This entry documents a search for the biaxial strain in the (0001) plane at which InCuTe2 (R3m) attains a strain normal to the plane of 0.4 % (tolerance 0.1 %), using PBEsol in CP2K 2026.2. Results exist for the settings -1.6, -0.8, +0.8 and +1.6 % only. Intermediate settings were not computed.

A first calculation at +0.8 % gives −0.7 %. As a crystal that is stretched in a plane usually gets thinner across it, and the value obtained so far was too low, the search continued with −1.6 %. The result was 1.0 %. A linear estimate from the last two results places the target near −0.75 %. The closest setting, −0.8 %, gives 0.5 %. The search therefore ends, having required three runs in total.